Among 12 crystals of the CsCl type, we look for one with a density within 0.30 g/cm³ of 10.10 g/cm³. Calculations with PBEsol in the unnamed plane-wave code are run for one candidate at a time. Below, each candidate is listed with its mean atomic mass, which is known beforehand.

| candidate | mean atomic mass (u) |
|---|---|
| CoO | 37.5 |
| NaF | 21.0 |
| RbCl | 60.5 |
| FeRh | 79.4 |
| RbTi | 66.7 |
| MgRh | 63.6 |
| NaCl | 29.2 |
| TiSi | 38.0 |
| KCl | 37.3 |
| TlAs | 139.7 |
| BaO | 76.7 |
| AgO | 61.9 |

Among crystals of the CsCl type, a higher mean atomic mass mostly goes with a higher density, according to earlier results. We use this to choose the next candidate. For the first candidate, TiSi, the calculation gives 4.32 g/cm³. To bring the value up, we pick a crystal whose mean atomic mass is higher: FeRh, at 79.4 u. The result is 10.11 g/cm³. No further crystals need to be checked, since this one is within the tolerance of the target.